We are looking for a crystal among 15 crystals of space group I-4 with a maximum zone-centre phonon frequency without LO shift of 278.2 cm⁻¹, give or take 20.0 cm⁻¹. Each candidate is calculated in turn with MACE-MPA-0 in MACE. Here is the bulk modulus of each candidate, taken from earlier calculations.

| candidate | bulk modulus (GPa) |
|---|---|
| CaCu2GeSe4 | 48.3 |
| Li2GaInS4 | 41.2 |
| Ga4InSb5 | 47.4 |
| ZnAlGaSe4 | 41.6 |
| Mg4SiGeO8 | 93.2 |
| TaNbAl2O8 | 195.9 |
| CaCu2PbSe4 | 41.6 |
| MgHgGe2As4 | 52.3 |
| LiCdAgSiS4 | 44.7 |
| Al5SbP4 | 87.7 |
| MgCu4O5 | 104.2 |
| RbLaAu4O8 | 88.3 |
| AlAgSnTe4 | 24.9 |
| Mg2SiSnN4 | 139.8 |
| CaCu2SnSe4 | 46.5 |

Earlier results for crystals of space group I-4 show that those with a higher bulk modulus mostly have a higher maximum zone-centre phonon frequency without LO shift. We use that to pick the next candidate.

Starting with Li2GaInS4, we get 368.8 cm⁻¹.

To bring the value down, we choose a crystal with a lower bulk modulus, namely AlAgSnTe4 (24.9 GPa). The result is 280.5 cm⁻¹.

This is close enough to the target of 278.2 cm⁻¹, so the search ends with this crystal after two runs.